Using LDA in CP2K, candidates from 11 point defects in crystals that contain arsenic are calculated one after the other until one has a maximum gap near the Fermi level within 0.030 eV of 0.536 eV. Earlier calculations already give the distance to the site's neighbours of every candidate, listed below.

| candidate | crystal structure | defect | mean distance to neighbours (Å) |
|---|---|---|---|
| GaAs | zinc blende | Br-doped, cell of 54 atoms | 2.74 |
| As2Te3 | C2/m | Al-doped, cell of 30 atoms | 2.68 |
| Ga2AsP | R3m | 7.14% Si | 2.32 |
| AlGaAsP | Pmm2 | Zn-doped, cell of 32 atoms | 2.37 |
| Al2Ga3As2P3 | R3m | Zn-doped, cell of 30 atoms | 2.39 |
| Ga3As2P | Pmm2 | S-doped, cell of 24 atoms | 2.44 |
| Al2Ga3As4P | R3m | 6.25% S | 2.44 |
| Al2SbAs | R3m | Te-doped, cell of 28 atoms | 2.68 |
| BAs | zinc blende | 12.5% Te | 2.20 |
| Al6SbAs4P | C222 | 25% Te | 2.71 |
| Al3Ga2As3P2 | Cm | 25% S | 2.42 |

Previous data on point defects in crystals that contain arsenic link a larger distance to the site's neighbours to a smaller maximum gap near the Fermi level in most cases, and that steers which candidate comes next.

First candidate: Zn-doped Al2Ga3As2P3, with a maximum gap near the Fermi level of 0.897 eV. With the value too high, Al-doped As2Te3 comes next for its larger distance to the site's neighbours of 2.68 Å, and it gives 0.343 eV. With the value too low, Al2Ga3As4P with 6.25% S comes next for its smaller distance to the site's neighbours of 2.44 Å, and it gives 0.541 eV. This is the crystal we were looking for, so the search stops here.